Goal of this workflow: among 8 single layers that contain sulfur, find one whose electron affinity is within 0.100 eV of 4.632 eV. The candidates are calculated one at a time in VASP at the LAK level. The structures used here were relaxed beforehand with PBE.

From earlier calculations, the band gap of every candidate is already known:

```
candidate    band gap (eV)
ZnS                  3.305
Sc4Se3S3             2.116
HfSnS4               1.025
Ge2SeS               1.694
ZrSnS4               0.928
TiSnS4               0.651
ZrHf2TiS8            1.144
Hf4Te3Se2S3          0.316
```

For single layers that contain sulfur, earlier calculations suggest that as band gap rises, electron affinity tends to fall. The choice of the next candidate follows this trend. The first candidate is Ge2SeS, and its electron affinity comes out at 3.047 eV. Below target. Going to a smaller band gap, we calculate TiSnS4 (0.651 eV) and get 6.270 eV. A linear estimate from the last two results points to a band gap of roughly 1.181 eV. We take ZrHf2TiS8, at 1.144 eV the nearest one left, and obtain 5.606 eV. The search ends here without a match. Based on the results so far and the rule that guided the search, the wanted crystal should have a band gap between 1.144 eV and 1.694 eV, but none of the untried candidates falls in that range. The closest result came from ZrHf2TiS8, at 5.606 eV.